At which biaxial strain in the (001) plane does the in-plane stress of Ba2CoMoO6 (Fm-3m) reach -4.37 GPa, within 0.40 GPa? This is answered with PBEsol calculations in Quantum ESPRESSO. The available settings are -2, -1, +1 and +2 %. Runs at other values are not possible.

Starting at +1 %, the value comes out as 1.76 GPa. Current value: too high. Because more stretching needs more tensile stress, the search moves toward -2 %. Result: -4.63 GPa. The result falls within the tolerance. No further runs are needed.